# Determination of the pressure that yields a prescribed band gap in SrBi2O6 (P-31m)

For SrBi2O6 (P-31m), the pressure giving a band gap of 1.956 eV within 0.009 eV is searched for, using SCAN as implemented in GPAW 26.7.0. The calculations were carried out on structures that had already been relaxed with HSE06. The settings considered here are restricted to 0, 2.5, 5 and 7.5 GPa.

The search is begun at 0 GPa, where 1.883 eV is found.

The first calculation used the setting at one end of the range and gave a value below the target. The search was accordingly restricted to the remaining side, where 5 GPa yielded 2.018 eV.

A linear estimate from the last two runs places the target near 2.7 GPa. The closest setting available is 2.5 GPa, and it yields 1.956 eV.

This lies within the tolerance, and the search was concluded after three runs.

All runs described above are listed in the table below in the order in which they were performed.

\begin{tabular}{lr}
\hline
pressure (GPa) & band gap (eV) \\
\hline
0 & 1.883 \\
5 & 2.018 \\
2.5 & 1.956 \\
\hline
\end{tabular}